The aim was to find, among 13 tin-doped crystals, a crystal whose maximum gap near the Fermi level is 2.4 eV to within 0.1 eV. Each candidate was calculated separately using PBEsol in the unnamed plane-wave code. From earlier calculations, the distance to the site's neighbours is already available for all candidates:

| candidate | crystal structure | defect | mean distance to neighbours (Å) |
|---|---|---|---|
| BiSb3Br4O4 | – | Sn-doped, sheet, cell of 24 atoms | 2.23 |
| PbTiO3 | P4mm | Sn-doped, cell of 40 atoms | 2.59 |
| Si2CN4 | Aea2 | Sn-doped, cell of 28 atoms | 1.88 |
| Zn2GaAgSe4 | I-42m | Sn-doped, cell of 32 atoms | 2.68 |
| MgGeN2 | Pna2_1 | Sn-doped, cell of 32 atoms | 2.04 |
| Al3Sb2P | Imm2 | Sn-doped, cell of 30 atoms | 2.76 |
| MgTe | wurtzite | Sn-doped, cell of 48 atoms | 3.05 |
| MgGaInO4 | R3m | Sn-doped, cell of 28 atoms | 2.14 |
| ZnTe | zinc blende | Sn-doped, cell of 32 atoms | 3.00 |
| Al3In2As5 | Imm2 | Sn-doped, cell of 30 atoms | 2.66 |
| Rb3As5O9 | P31m | Sn-doped, cell of 34 atoms | 2.09 |
| InTe | – | Sn-doped, sheet, cell of 36 atoms | 2.91 |
| Al6Ge5 | R-3c | Sn-doped, cell of 44 atoms | 2.78 |

Among tin-doped crystals, a larger distance to the site's neighbours has generally gone together with a smaller maximum gap near the Fermi level in earlier results. The selection here is guided accordingly.

Starting with Sn-doped InTe, the result is 1.1 eV. The value is too low. Moving to a smaller distance to the site's neighbours, the next candidate was Sn-doped BiSb3Br4O4, with 2.23 Å, and it gave 0.9 eV. The result for Sn-doped BiSb3Br4O4 moved away from the target, against the rule of thumb, so the distance to the site's neighbours is evidently not all that counts. Since the result is below the target, I chose a crystal with a smaller distance to the site's neighbours, namely Sn-doped MgGeN2 (2.04 Å), which gave 2.4 eV. The result agrees with 2.4 eV, which identifies this crystal as the one sought.